Runs with PBEsol in VASP are to find the strain along [0001] under uniaxial stress at which the density of GaBSbP (P3m1) is 5.25 g/cm³, within 0.01 g/cm³. The settings are limited to -4.5, -3, -1.5 and 0 %.

The first setting, -1.5 %, gives 5.16 g/cm³. Value too low. Because stretching a crystal usually lowers its density, the search moves to -4.5 %. Result: 5.27 g/cm³. Since the target falls between -4.5 % and -1.5 %, -3 % is tried. It gives 5.22 g/cm³. No match. The target of 5.25 g/cm³ sits between the results for the adjacent settings -4.5 % and -3 %, both outside tolerance. -4.5 % is closest with 5.27 g/cm³. A straight line between the two results meets the target at roughly -3.9 %.